# Search over share of S replaced by Te for a target effective hole mass in CaS (rock salt)

Task: find the share of S replaced by Te at which the effective hole mass of CaS (rock salt) reaches 0.38 mₑ, within 0.01 mₑ. Calculations use PBEsol in Quantum ESPRESSO. No settings other than 0, 25, 50, 75 and 100 % can be run.

The initial calculation is made at 0 % and returns 0.47 mₑ.

With 50 %, the next run gives 0.33 mₑ. This follows from the first run, which used the outermost setting and returned a value that was too high, so only one side of the range was left to search.

A straight line through the two latest points meets the target near 32 %, so 25 % is chosen. Result: 0.38 mₑ.

The search ends here, since the result is close enough to the target. Total: three runs.

The table below lists all runs described above, in the order in which they were made.

| share replaced (%) | hole mass (mₑ) |
|---|---|
| 0 | 0.47 |
| 50 | 0.33 |
| 25 | 0.38 |